To find a crystal with a longitudinal speed of sound of 10.051 km/s, within 0.100 km/s, among 12 crystals of space group I4/m, the candidates are calculated successively with PBEsol in the unnamed code. For each candidate, the mean atomic mass is already available and is listed below.

| candidate | mean atomic mass (u) |
|---|---|
| Au4W | 194.3 |
| CrNi4 | 57.4 |
| Sc5GeTe4 | 80.8 |
| Pt4Mo | 175.3 |
| TaAg4 | 122.5 |
| BaPt4Si4 | 114.4 |
| Sc4AlN5 | 27.7 |
| CrPt4 | 166.5 |
| Ru4W | 117.6 |
| Ti5Se4 | 61.7 |
| Cu4W | 87.6 |
| Nb5Se4 | 86.7 |

In earlier results for crystals of space group I4/m, the mean atomic mass and the longitudinal speed of sound mostly move in opposite directions, those with a higher mean atomic mass having a lower longitudinal speed of sound. This serves as a guide to the choice.

The first calculation, for Ti5Se4, gives a longitudinal speed of sound of 5.288 km/s.

To raise the result, the search moves to a lower mean atomic mass, selecting Sc4AlN5 (27.7 u). The value obtained is 10.017 km/s.

Accordingly, this is the crystal that was looked for, and no further candidates need be examined.